**Matching a wanted volume per atom within crystals that contain rubidium**

Which of these 15 crystals that contain rubidium has a volume per atom of 36.4 Å³, within 1.0 Å³? The volume per atom is calculated for one candidate at a time with LAK in VASP. The table below gives the mean atomic mass of each candidate, which is known beforehand.

| candidate | mean atomic mass (u) |
|---|---|
| Rb2PtC2 (P-3m1) | 78.01 |
| Rb2Te (antifluorite) | 99.51 |
| RbMnBi (P4/nmm) | 116.46 |
| RbI (rock salt) | 106.18 |
| Rb2CrF6 (Fm-3m) | 37.44 |
| Rb2PtSi2 (P-3m1) | 84.44 |
| Rb2HgF4 (I4/mmm) | 63.93 |
| RbSe3Br (R3m) | 80.46 |
| Rb2PdCl4 (P4/mmm) | 59.88 |
| Rb2NiF6 (Fm-3m) | 38.18 |
| RbF (rock salt) | 52.23 |
| RbK2ScCl6 (Fm-3m) | 42.13 |
| CsRbPtI6 (F-43m) | 130.54 |
| RbS3Br (R3m) | 52.31 |
| Rb2PtI6 (Fm-3m) | 125.27 |

Among crystals that contain rubidium, a higher mean atomic mass has mostly gone with a larger volume per atom in earlier results. That guides the choice here.

For Rb2HgF4, the first candidate, the calculation gives 20.8 Å³.

That is below the target. A crystal with a higher mean atomic mass should help, so RbI (106.18 u) is next, giving 49.9 Å³.

By a linear estimate, the target needs a mean atomic mass of about 86.58 u. Among the remaining crystals, Rb2PtSi2 is closest at 84.44 u. Its result is 41.0 Å³.

The linear estimate is a mean atomic mass of about 73.20 u. Rb2PtC2, whose mean atomic mass is 78.01 u, comes nearest and gives 26.8 Å³.

Drawing a straight line through the last two results, the target should lie near a mean atomic mass of 82.36 u. The closest remaining candidate is RbSe3Br (80.46 u), which gave 37.4 Å³.

That fits the target of 36.4 Å³. The crystal is found after five runs.